## Looking for the right lattice thermal conductivity at 300 K among crystals that contain arsenic

The question is which of 12 crystals that contain arsenic reaches a lattice thermal conductivity at 300 K of 27.33 W/(m K), give or take 2.00 W/(m K). Each candidate gets its own PBEsol calculation in VASP. Earlier calculations give us the transverse speed of sound for each candidate, listed here:

| candidate | structure | transverse speed of sound (km/s) |
|---|---|---|
| Al3Ga3AsP5 | P3m1 | 3.65 |
| B4AsN3 | P-43m | 7.39 |
| B3SbAsP | Imm2 | 4.79 |
| AlGa2AsP2 | Imm2 | 3.45 |
| Al2InAs3 | Imm2 | 2.80 |
| Al4AsP3 | P3m1 | 3.95 |
| Al2GaAs2P | P3m1 | 3.34 |
| AlGa2In2As5 | I-4m2 | 2.58 |
| ZnSnAs2 | P-4m2 | 2.38 |
| Al2AsP | P-4m2 | 3.72 |
| AlTlAsP | R3m | 2.37 |
| BaLiAs | P-6m2 | 2.30 |

Earlier results for crystals that contain arsenic show that those with a higher transverse speed of sound mostly have a higher lattice thermal conductivity at 300 K. We can use that to guide the choice.

Starting with B3SbAsP, the result is 177.05 W/(m K).

Too high. Next is BaLiAs, whose transverse speed of sound is lower at 2.30 km/s, and it gives 3.31 W/(m K).

A straight line through the last two results puts the target at a transverse speed of sound of about 2.64 km/s. The closest remaining candidate is AlGa2In2As5, at 2.58 km/s, and it gives 15.64 W/(m K).

Since the result is below the target, we pick Al2InAs3 with its higher transverse speed of sound of 2.80 km/s. That gives 20.26 W/(m K).

This is too low. A crystal with a higher transverse speed of sound is next. This is Al2GaAs2P, with a transverse speed of sound of 3.34 km/s. It gives 30.84 W/(m K).

If you put the results so far next to the rule that guided the search, the window for transverse speed of sound is 2.80 km/s to 3.34 km/s. That's where the crystal we're after should be. The trouble is that none of the remaining candidates lands there. Our nearest result is for Al2GaAs2P: 30.84 W/(m K).